# Target volume per atom of YCr6Ge6 (P6/mmm) and the strain along [0001] under uniaxial stress that yields it

This section determines the strain along [0001] under uniaxial stress that gives YCr6Ge6 (P6/mmm) a volume per atom of 13.86 Å³, within 0.01 Å³, from PET-OMAD-S calculations in UPET. The available settings are limited to -0.5, 0, +0.5 and +1 %.

We start at 0 % and obtain 13.90 Å³.
So far the result is too high. From physics, stretching a crystal usually gives it more volume. This points to −0.5 %, and the run gives 13.86 Å³.
The search therefore ends after two runs, since the result falls within the tolerance.